Target for Si2GeSn (Cm): strain normal to the plane of 0.16 %, tolerance 0.03 %. The setting varied is biaxial strain in the (001) plane. Calculations use PBE in SIESTA. The grid of settings is fixed at -1, -0.5, +0.5 and +1 %, so every run has to use one of these.

The starting run, at +0.5 %, yields -0.16 %. Current result: too low. Because a crystal that is stretched in a plane usually gets thinner across it, -1 % is the setting to try next. The run gives 0.34 %.

Drawing a line through the last two results gives about -0.46 %. At -0.5 % the result is 0.17 %. Close enough to the target of 0.16 %. Search finished.